We want to find, among 10 crystals of space group Pm-3m, one with a static permittivity of 8.2, give or take 0.3. I calculate the static permittivity with PBEsol in VASP for one candidate after the other.

We already have the band gap of each candidate from earlier calculations. I have listed them here:

| candidate | band gap (eV) |
|---|---|
| K4ICl3 | 4.520 |
| Mg3H3N | 3.128 |
| K8SeS3 | 2.264 |
| Cs3RbCl4 | 4.765 |
| Na4Br3Cl | 4.274 |
| Ca3PbF8 | 4.940 |
| BaSr3S4 | 2.122 |
| Ba4SeS3 | 1.970 |
| Sr3CaSe4 | 1.987 |
| Sr4SeS3 | 2.205 |

What helps here is that, for crystals of space group Pm-3m, earlier results show a larger band gap mostly going with a lower static permittivity. I picked candidates on that basis.

Starting with K4ICl3, the result was 7.2. The value is too low, so the next choice was Na4Br3Cl, whose band gap is smaller at 4.274 eV. It came out at 7.3. Drawing a straight line through the last two results, the target should lie near a band gap of 2.060 eV. The closest remaining candidate is BaSr3S4 (2.122 eV), which gave 13.1. The value is too high, so the next choice was Mg3H3N, whose band gap is larger at 3.128 eV. It came out at 12.2. To answer your question: we did not find a match. The rule guiding the search, together with what we have computed, puts the band gap of the wanted crystal somewhere from 3.128 eV to 4.274 eV. None of the candidates we have not yet tried lies in that window. The nearest result was that of Na4Br3Cl, with 7.3.